Finding a crystal with a given effective electron mass among crystals that contain yttrium

Among 13 crystals that contain yttrium, we looked for an effective electron mass of 1.205 mₑ, within 0.050 mₑ. The effective electron mass was computed with LDA in VASP 6.6.1 for one candidate at a time. We took the structures from earlier relaxations with r2SCAN. For each candidate, the band gap is known from earlier calculations, as shown in the following table.

```
candidate,band gap (eV)
Y4Hf3SnO14 (R-3m),3.49
La2Y2Al2O9 (P3m1),1.90
Y2ScCu2AgO6 (C2),2.44
YGaIn4N6 (Cm),0.61
LuYIn2O6 (Imm2),1.97
LuYAl2O6 (Imm2),4.39
YNbO4 (C2/m),3.32
BaYSe2F (P4/mmm),1.43
Ba4Y2ScInSe10 (Cm),1.35
Y4HfTi2SnO14 (C2/m),2.91
Y4Ti3SnO14 (R-3m),2.92
YScO3 (Cm),3.71
Y2SiGeO7 (Cm),4.34
```

For crystals that contain yttrium, earlier results show that the effective electron mass is mostly larger where the band gap is larger. The search made use of this. The first candidate is YScO3. Its effective electron mass is 2.240 mₑ. To lower the result, we chose La2Y2Al2O9, whose band gap is smaller (1.90 eV). This gives 0.668 mₑ. A linear estimate places the target near a band gap of 2.52 eV. The closest remaining candidate is Y2ScCu2AgO6, with 2.44 eV, which gives 0.704 mₑ. To raise the result, we chose YNbO4, whose band gap is larger (3.32 eV). This gives 1.181 mₑ. This crystal meets the target of 1.205 mₑ, and the search ends.